At what biaxial strain in the (0001) plane does the volume per atom of Cd2TeSe (P3m1) reach 31.48 Å³, within 0.06 Å³? We answer this with calculations using PBEsol in VASP. Only the following settings are available for runs: -1.6, -0.8, 0, +0.8 and +1.6 %.

At -1.6 %, the starting point, the result is 30.60 Å³.

The value so far is too low. Since stretching a crystal usually gives it more volume, the next setting should be 0 %. The run at 0 % gives 31.17 Å³.

If the value changes linearly, the target lies at about +0.87 %. So we take +0.8 %, the nearest setting, and find 31.46 Å³.

We have reached the target of 31.48 Å³ within the tolerance, which ends the search.